The task: find the biaxial strain in the (110) plane at which Ni2AgSn (Heusler) has a volume per atom of 14.725 Å³, within 0.030 Å³. We use PET-OMat-S in UPET 0.3.1 for each run. Keep the available settings in mind. They are 0, +1.2, +2.4 and +3.6 %, and nothing in between.

The first run, at +1.2 %, gives 14.891 Å³. The last value was too high. Since stretching a crystal usually gives it more volume, the right move is toward 0 %. The result there is 14.706 Å³. That is within the tolerance, so the search stops here. For exactly 14.725 Å³, we would need about +0.12 %, by interpolation between the runs.